**Setting the maximum zone-centre phonon frequency without LO shift of Cd2SeS (P3m1) through the choice of pressure**

Task: find the pressure at which Cd2SeS (P3m1) has a maximum zone-centre phonon frequency without LO shift of 272 cm⁻¹ ± 1 cm⁻¹, using PBE+D4 in CP2K 2026.2. Only 0, 0.5, 1, 1.5 and 2 GPa are available as settings for the runs.

We start at 0 GPa and obtain 261 cm⁻¹. With the starting setting at one end of the range giving too low a value, all remaining candidates lie on one side. Running 0.5 GPa gives 265 cm⁻¹.

The linear estimate from the last two runs is about 1.38 GPa, so the next run is at 1.5 GPa, the closest available setting: 272 cm⁻¹. The result is close enough to 272 cm⁻¹, and the search ends here.